This search runs through 12 crystals of space group Pm one by one. It stops at a formation energy of -0.33 eV/atom, within 0.03 eV/atom. All calculations use PBE+D3(BJ) in VASP 6.6.1.

Each candidate has a mean nearest-neighbour distance from earlier calculations. These are listed below.

| candidate | mean nearest-neighbour distance (Å) |
|---|---|
| ScNbP2Br2 | 2.5118 |
| Cd3HgTe4 | 2.8240 |
| HfSnP2Cl2 | 2.4322 |
| TaMo3Te3Se5 | 2.5883 |
| Zr2TeSe2S | 2.6506 |
| Bi2SeS2 | 2.7963 |
| TiPtTe3S | 2.5491 |
| Bi2Sb2Se5S | 2.8110 |
| Pt2Re2TeSe7 | 2.5228 |
| NbW3Se6S2 | 2.5007 |
| ZrVSe2S2 | 2.4565 |
| TaNbSeS3 | 2.4812 |

For crystals of space group Pm, mean nearest-neighbour distance and formation energy tend to rise together. Earlier results show a larger mean nearest-neighbour distance mostly paired with a higher formation energy. This steers the choice. First up: Cd3HgTe4, with a calculated formation energy of -0.27 eV/atom. Too high. Bi2SeS2, with a smaller mean nearest-neighbour distance of 2.7963 Å, comes next. It yields -0.44 eV/atom. A straight line through the last two results points to a mean nearest-neighbour distance of roughly 2.8142 Å. Among those left, Bi2Sb2Se5S is nearest with 2.8110 Å. Its result is -0.34 eV/atom. This crystal meets the target of -0.33 eV/atom. The search stops.